The aim is to locate the strain along the line at right angles to a shortest lattice vector under uniaxial stress for which GeBiSbTe4 (single layer) has a film height of 11.302 Å, accurate to 0.008 Å, and GPAW 26.7.0 calculations at the PBE level serve this purpose. Only the settings -2, -1, 0, +1 and +2 % are accessible to the calculations, which restricts the comparison to these points.

The first run, at 0 %, gives 11.225 Å. Being too low, the value calls for a second run to find the direction, and at -1 % this yields 11.263 Å.

The last two results, joined by a straight line, point to a setting of about -2.0 %. The nearest one, -2 %, gives 11.301 Å. This value is within the tolerance of the target, so no further runs were needed, and the search was complete after three runs.